**Search over biaxial strain in the (001) plane for the target band gap of LiInO2 (P4/nmm)**

Runs with LDA in FLEUR determine at which biaxial strain in the (001) plane the band gap of LiInO2 (P4/nmm) equals 1.158 eV, within 0.005 eV. A relaxation with PBE+D3(BJ) precedes these calculations and supplies the crystal structures. We can run calculations only at -1.5, -0.75, 0, +0.75 and +1.5 %.

The search begins at +1.5 %, with a result of 1.230 eV. An extreme setting gives the first value, and that value is too high. The search therefore continues on the one remaining side with +0.75 %, which returns 1.207 eV. From a linear estimate on the last two points, the target lies at about -0.85 %. The run at the nearest setting, -0.75 %, gives 1.158 eV. The result matches the target of 1.158 eV within the tolerance, and the search stops after three runs.